### Band gap as a selection criterion for crystals of space group Imm2

Which of 10 crystals of space group Imm2 has a band gap of 1.4 eV, within 0.1 eV? The band gap is calculated for one candidate at a time with PBE+D3(BJ) in GPAW. All structures used here had first been relaxed with PBEsol.

Each candidate's mean atomic mass, known beforehand, is given in the table below.

| candidate | mean atomic mass (u) |
|---|---|
| GaIn4Sb3N2 | 92.23 |
| GaIn4Sb3P2 | 95.62 |
| GaIn4Sb5 | 113.78 |
| Mg2SnH2O5 | 24.93 |
| GaIn2P3 | 65.38 |
| Cd2Hg3Te4Se | 141.60 |
| Ga3AsP2 | 57.67 |
| AlIn2As2P | 72.91 |
| Al2GaP3 | 36.10 |
| GaIn2Sb2As | 102.97 |

For crystals of space group Imm2, earlier calculations indicate that the band gap is mostly smaller where the mean atomic mass is higher. The selection of candidates follows this trend. GaIn2P3 is taken first. Its band gap is 0.9 eV. The result falls short of the target. The next candidate is therefore Al2GaP3, whose mean atomic mass is lower at 36.10 u, and it yields 1.6 eV. From the last two results, a linear estimate suggests a mean atomic mass of about 44.47 u. The remaining candidate nearest to this is Ga3AsP2 (57.67 u), giving 1.4 eV. With the target of 1.4 eV met within the tolerance, the search ends here, after three runs, with this crystal.